Finding the biaxial strain in the (010) plane at which NbNi3 (Pmmn) reaches a target volume per atom

We look for the biaxial strain in the (010) plane that brings the volume per atom of NbNi3 (Pmmn) to 12.25 Å³ (tolerance 0.03 Å³), using PET-MAD-S 1.6 in UPET 0.3.1. Runs are possible only at -1.2, 0, +1.2 and +2.4 %.

A run at 0 % opens the search with 12.06 Å³. With the value too low, the search turns to +1.2 %, because stretching a crystal usually gives it more volume. The run gives 12.24 Å³. The value falls within the tolerance. No further run is needed.